Here I determine the biaxial strain in the (001) plane at which Sn4TeSeS2 (Pm) reaches a band gap of 0.26 eV, within 0.01 eV, by calculation with rev-vdW-DF2 in VASP. For the calculations, I am limited to -1.5, -1, -0.5 and 0 %.

My first calculation is at 0 %, and the result is 0.41 eV. Starting from the extreme setting gave a value that is too high, so I move inward to −1 %. The result is 0.26 eV. That is close enough to the target of 0.26 eV, and I stop.